Among 13 crystals of four elements, one is sought whose electronic permittivity equals 10.0 to within 0.3. Calculations with PBE in Quantum ESPRESSO 7.5 are made for a single candidate at a time.

The minimum direct gap of each candidate is known from earlier calculations and is listed below.

| candidate | structure | minimum direct gap (eV) |
|---|---|---|
| TiSnPb2O6 | R3m | 2.583 |
| CaLiGaF6 | P-31c | 6.434 |
| LiLaSO | P4/nmm | 3.177 |
| Sr2TaAlO6 | Fm-3m | 3.663 |
| Mg2SiSnN4 | I-4 | 2.351 |
| Sr2AlSbO6 | Fm-3m | 1.845 |
| YScAlN3 | P3m1 | 1.536 |
| RbKCd2F6 | Fm-3m | 3.057 |
| Sc3BePS4 | P-43m | 1.316 |
| CaLiInF6 | P-31c | 5.533 |
| K2NaAlF6 | Fm-3m | 6.827 |
| CsRbSnBr6 | F-43m | 1.321 |
| ZrHfTi2O8 | C222 | 2.229 |

Previous results show a tendency, within crystals of four elements, for a larger minimum direct gap to go with a lower electronic permittivity. This informs the order in which candidates are examined.

RbKCd2F6 is taken first, and its electronic permittivity is 2.4. The value falls short of the target, so the next candidate should have a smaller minimum direct gap. Sc3BePS4, at 1.316 eV, gives 10.0. The result is within tolerance of the target, which identifies this as the crystal sought.